Calculations with PBEsol in GPAW 26.7.0 were used to find the biaxial strain in the (10-10) plane at which ScInO3 (P6_3/mmc) attains a minimum direct gap of 2.43 eV, within 0.01 eV. Calculations can be performed only at the following settings: -3, -1.5, 0, +1.5 and +3 %.

At +3 %, the first calculation yielded 2.24 eV.
Since the first run, at the outermost setting, gave too low a value, only one direction was left open. Accordingly, 0 % was examined next, and 2.34 eV was obtained.
By a linear estimate, the target is reached at about -2.7 %. The run at the nearest setting, -3 %, yielded 2.43 eV.
The value agrees with the target of 2.43 eV within the tolerance, and the search was therefore stopped after three runs.

The runs described above are listed in the following table in the order in which they were performed.

| strain (%) | minimum direct gap (eV) |
|---|---|
| 3 | 2.24 |
| 0 | 2.34 |
| -3 | 2.43 |